Among 16 crystals that contain carbon, a density of 5.3 g/cm³ (tolerance 0.5 g/cm³) is sought. Each candidate is calculated in turn with PBEsol using the unnamed code.

The table below lists the mean atomic mass already known for each candidate.

```
candidate   structure  mean atomic mass (u)
K4MoCO6            C2                    30
TiTa3Al2C2       P3m1                    84
TaNb4C2N3       P-6m2                    62
Zr2CN           P-3m1                    52
TiNbCN           C2/m                    42
HfTa5C6         P-3m1                    96
Ta2CN              Cm                    97
Sc2GaC       P6_3/mmc                    43
Hf6Ge7Pb2C       P3m1                   125
HfNbC2         P4/nmm                    74
Si5Ge2C5           Cm                    29
Si4PbC5           R3m                    38
ZrHf3C4          Cmmm                    84
Hf4WC5           R-3m                    96
Ta2W3C5         P-6m2                    97
TaWSi2C4         P3m1                    59
```

Among crystals that contain carbon, a higher mean atomic mass mostly goes with a higher density, according to earlier results. The search uses this. Starting with TiNbCN gives a density of 6.8 g/cm³. To bring the value down, K4MoCO6 is taken next, with a lower mean atomic mass of 30 u. It gives 3.0 g/cm³. From the last two points, a linear estimate points to a mean atomic mass of roughly 37 u. Si4PbC5, with 38 u, is the nearest candidate left. Its result is 5.4 g/cm³. This is the crystal that was looked for, after three runs.